Which share of S replaced by Se gives PtS (rock salt) a longitudinal speed of sound of 3.74 km/s within 0.02 km/s? Runs with BEEF-vdW in VASP 6.6.1 answer this. Runs are possible only at 0, 25, 50, 75 and 100 %.

First run at 75 % gives 3.68 km/s.

The value is too low, and the direction is not yet known. A second run at 50 % gives 3.75 km/s.

That matches 3.74 km/s within tolerance, and the search stops here, after two runs.